This entry determines, by PET-OMat-S calculations in UPET, the share of S replaced by Br at which Li2NbAgS4 (P-42m) attains a lattice parameter c of 5.933 Å within 0.005 Å. I can only run calculations at the following settings: 0, 6.25, 12.5 and 25 %.

At 25 % the result is 5.824 Å. The first run used a setting at one end of the available range, and its result was too low. Only the settings on one side of it are left, so I run 6.25 % next. It gives 5.921 Å. The direction was right but the step too short. At 0 %, further on, the result is 5.933 Å. This is within the tolerance, so I stop here.